The question here is which of 9 crystals of space group P4/mmm that contain sulfur reaches an elastic constant C13 of 12.98 GPa, give or take 1.00 GPa. We calculated the elastic constant C13 one candidate at a time, using r2SCAN in the unnamed code. Earlier calculations give us the formation energy of each candidate, listed in the following table.

| candidate | formation energy (eV/atom) |
|---|---|
| LaSc2S4Cl | −2.22 |
| LaSc2S4I | −2.07 |
| MgHgS2 | −0.83 |
| LaSc2S4Br | −2.16 |
| Ge2SeS | −0.13 |
| Na4Mg2CS2 | −0.28 |
| Sn2SeS | −0.40 |
| Cd2SeS | −0.69 |
| Mg5ZnS6 | −1.52 |

Earlier results for crystals of space group P4/mmm that contain sulfur show that those with a higher formation energy mostly have a lower elastic constant C13. We used this to guide which candidate to try.

The first candidate is Mg5ZnS6, and its elastic constant C13 comes out as 48.13 GPa. This is too high, so next we tried a crystal with a higher formation energy: Ge2SeS, whose formation energy is −0.13 eV/atom. It gives 7.90 GPa. A linear estimate based on the last two results gives a formation energy of about −0.31 eV/atom. Of the remaining crystals, Na4Mg2CS2 is closest at −0.28 eV/atom, and its result is 13.37 GPa. This crystal fits the target of 12.98 GPa, and the search ends after three runs.